Finding the share of Al replaced by Ga that gives AlAgS2 (P3m1) a desired mean nearest-neighbour distance

For AlAgS2 (P3m1), we searched for the share of Al replaced by Ga that brings the mean nearest-neighbour distance to 2.3967 Å, allowing a deviation of 0.0010 Å, using PBEsol as implemented in the unnamed code. Runs are available at 0, 33.3, 66.7 and 100 % and at no other settings.

At 100 %, the starting point, the result is 2.4253 Å. Because the first run was already at a limit of the range and came out too high, the remaining choices all fall on one side. 33.3 % was next in line and produced 2.4006 Å.

The direction was right, but the step was too small. A run at 0 % gives 2.3974 Å. This is close enough to 2.3967 Å to satisfy the tolerance, and the search stops at this point.